Working out the biaxial strain in the (001) plane needed for a given volume per atom in Cs4As3Cl3 (Cm)

We wanted to find the biaxial strain in the (001) plane at which Cs4As3Cl3 (Cm) had a volume per atom of 39.23 Å³, give or take 0.10 Å³. For that we ran PBEsol in VASP. Only the settings -2, -1, 0, +1 and +2 % are admissible for the calculations.

We opened with a run at -1 %. It returned 39.73 Å³.

At this point the value was too high. We knew that stretching a crystal usually gives it more volume, so we moved to -2 %, which gave 39.25 Å³. That was within the tolerance, so we stopped there.